Our aim was to tune the biaxial strain in the (001) plane until the volume per atom of Ni3Cu5 (Cm) came within 0.010 Å³ of 11.704 Å³. All runs were done in LAMMPS with EAM. The calculations could be done at 0, +0.75, +1.5 and +2.25 % only.

The run at 0 % comes out at 11.632 Å³. Since stretching a crystal usually gives it more volume and our value was too low, it made sense to try +0.75 % next. That run gave 11.708 Å³. That is within the tolerance, so the search stops here. Interpolated from our runs, the setting for exactly 11.704 Å³ is about +0.711 %.